Calculations with r2SCAN in the unnamed plane-wave code are made, candidate by candidate, to find which of 10 crystals of space group P4mm reaches a mean nearest-neighbour distance of 2.648 Å within 0.020 Å. The mean atomic mass is already known for each candidate and is listed below.

<table>
<tr><th>candidate</th><th>mean atomic mass (u)</th></tr>
<tr><td>Ni2Pd2SiGe</td><td>72</td></tr>
<tr><td>Hf2Sn2PI</td><td>125</td></tr>
<tr><td>TiMoCN</td><td>42</td></tr>
<tr><td>Ni2Ru2SiGe</td><td>70</td></tr>
<tr><td>Fe5Ni2Pd2Pt</td><td>80</td></tr>
<tr><td>AlRhRuW</td><td>104</td></tr>
<tr><td>Hf2Ge2PI</td><td>110</td></tr>
<tr><td>Hf2Si2PI</td><td>95</td></tr>
<tr><td>ZrTiNb2N4</td><td>48</td></tr>
<tr><td>TiTaRhRu</td><td>108</td></tr>
</table>

A trend is known from earlier results for crystals of space group P4mm: a higher mean atomic mass mostly goes with a larger mean nearest-neighbour distance. It is applied here to guide the choice.

The first candidate is Ni2Pd2SiGe, with a calculated mean nearest-neighbour distance of 2.342 Å. With the result too low, AlRhRuW is calculated next, as its mean atomic mass of 104 u is higher. The value obtained is 2.599 Å. A straight-line estimate through the last two results gives a mean atomic mass of about 110 u. The nearest remaining candidate, Hf2Ge2PI at 110 u, yields 2.723 Å. The last two results, joined by a straight line, point to a mean atomic mass of about 106 u. The candidate TiTaRhRu, with 108 u, lies closest and gives 2.652 Å. This is the crystal that was looked for. The search is concluded after four runs.